At what share of Zn replaced by Hg does the lattice parameter a of NaZnAs (P4/nmm) come to 4.2150 Å, within 0.0200 Å? To answer this, we carried out PET-OMat-S calculations with UPET 0.3.1. Only the settings 0, 25, 50, 75 and 100 % are accessible in these calculations.

The search begins at 75 %, with a result of 4.4505 Å. This lies above the target. To learn in which direction the value changes, a second run was made at 50 %, giving 4.3662 Å. The linear estimate based on the last two runs is about 5 %. At 0 %, the nearest setting available, the result is 4.2026 Å. The result falls within the tolerance, which completes the search after three runs.